For Si2GeO6 (C2), the question is which biaxial strain in the (001) plane gives a band gap of 6.53 eV, to within 0.01 eV. It is answered with HSE06@PBE calculations in GPAW. Structures come from an earlier relaxation with PBE. Runs can be performed only at -1.5, 0, +1.5 and +3 %.

The search starts at 0 %, which gives 6.48 eV. The value is too low. With only one run the direction is unknown, so a second run follows at +3 %, giving 6.35 eV.

A straight line through the last two runs reaches the target at about −1.2 %. The nearest available setting is −1.5 %, which gives 6.53 eV. That meets the target of 6.53 eV within the tolerance, and the search stops after three runs.